The goal is a uniaxial stress of -2.56 GPa for ZnPd (P4/mmm), give or take 0.30 GPa. The question is what strain along [100] under uniaxial stress gets there. We use PW91 calculations in SIESTA to find out. Runs were possible at a fixed set of settings only. These were -2, -1, +1 and +2 %.

We start at -2 %. The result is -3.83 GPa.

The current value is too low. Here the physics helps, since more stretching needs more tensile stress. The next setting is therefore +1 %. It gives 0.73 GPa.

Draw a straight line through the last two points. It reaches the target near -1.2 %. At -1 %, the nearest option, the result is -2.67 GPa.

That is within the tolerance, and the search ends.